### The volume per atom of Hf (hcp) as a function of pressure

To pin down the pressure at which Hf (hcp) had a volume per atom of 21.16 Å³, within 0.05 Å³, a series of MS2 runs was made in GPAW. Only a fixed set of settings was available for the simulations: 0, 1.5, 3, 4.5 and 6 GPa.

Starting at 0 GPa, the calculation returned 21.67 Å³.
With the current value too high, the search drew on a basic fact: pressure lowers the volume per atom. Following it, the next run was made at 3 GPa and gave 21.14 Å³.
With that, the target of 21.16 Å³ was met, and the search stopped.